Our goal here: an effective hole mass of 1.146 mₑ for SiO2 (rutile), within 0.008 mₑ, by choosing the right biaxial strain in the (001) plane. All runs are done with LDA (VWN) in FLEUR. Structure relaxation was done beforehand, using PBE. The settings we are able to run are -2, -1, 0, +1 and +2 %, and no others.

The first run, at +1 %, gives 1.266 mₑ. We are above the target and do not yet know which way to go, so we also run at -1 %. That gives 1.171 mₑ. Still short of the target, though moving the right way. At -2 %, further along, the result is 1.151 mₑ. This value is close enough to the target, and we stop after three runs.